Change in volume per atom of HgTe (rock salt) as a function of pressure

The aim is to find the pressure at which HgTe (rock salt) has a change in volume per atom of -1.476 %, within 0.200 %. Method: PBEsol in Quantum ESPRESSO. The available settings are 1, 2, 3 and 4 GPa, and no others can be run.

At 2 GPa the result is -3.003 %. The result is too low, and a single run cannot tell which way to move. At 1 GPa it is -1.579 %. This meets the target of -1.476 % within the tolerance, and the search ends after two runs.